Goal: find, among 10 crystals of four elements, one with an effective electron mass of 0.124 mₑ (±0.030 mₑ). Each candidate is calculated in turn with PBE+D4 in CP2K.

Each candidate's band gap, from earlier calculations:

| candidate | structure | band gap (eV) |
|---|---|---|
| Ga4TeSeS2 | R3m | 0.311 |
| K5BaSrSb3 | I-4m2 | 0.520 |
| Rb2CaH2Cl2 | P4/mmm | 3.765 |
| AlGaAg2O4 | Pc | 0.525 |
| Sr2AlSbO6 | Fm-3m | 1.432 |
| AgPH2O2 | C2/m | 2.146 |
| AlGa2Sb2P | I-4m2 | 0.483 |
| ZnCd3Te2Se2 | Cmm2 | 0.503 |
| AlGa2As2P | I-4m2 | 1.290 |
| NaLi2Bi3S6 | C2/m | 1.385 |

Going by past results for crystals of four elements, those with a larger band gap mostly show a larger effective electron mass, and the candidate is chosen accordingly. I started with AlGa2Sb2P. Its effective electron mass comes out as 0.180 mₑ. Since the value is too high, the next candidate is Ga4TeSeS2, whose band gap is smaller (0.311 eV). Result: 0.134 mₑ. That is the one, so no further candidates need to be checked.